This search uses PET-OMat-S+D3(BJ) in UPET to find the biaxial strain in the (0001) plane at which SrMg2Sb2 (P-3m1) reaches a lattice thermal conductivity at 300 K of 6.20 W/(m K) within 0.10 W/(m K). Only a fixed set of settings is available for the runs, namely -2, -1, 0, +1 and +2 %.

Our first calculation is at 0 %. The result is 6.83 W/(m K). The result lies above the target, but from a single run the right direction is unknown. A run at +1 % gives 6.47 W/(m K).

Assuming the result changes linearly through the last two runs, the target lies at about +1.7 %. Using the nearest possible setting, +2 %, we obtain 5.99 W/(m K). We were not able to reach the target within the tolerance. It lies between the results for +1 % and +2 %, two neighbouring settings, and no setting exists between them. The best we can report is +2 %, with 5.99 W/(m K). A linear estimate places the target of 6.20 W/(m K) at about +1.6 %.